At what share of N replaced by As does the lattice parameter a of BN (zinc blende) come to 4.74 Å, within 0.06 Å? To find out, calculations were run with PBEsol+D3(BJ) in GPAW. Calculations are available only at the settings 0, 25, 50, 75 and 100 %.

At 50 %, the first calculation yields 4.20 Å.

This is too low. A single run does not show which way the setting should move, so a second run is made at 100 %. It gives 4.74 Å. This meets the target of 4.74 Å within the tolerance, and the search concludes after two runs.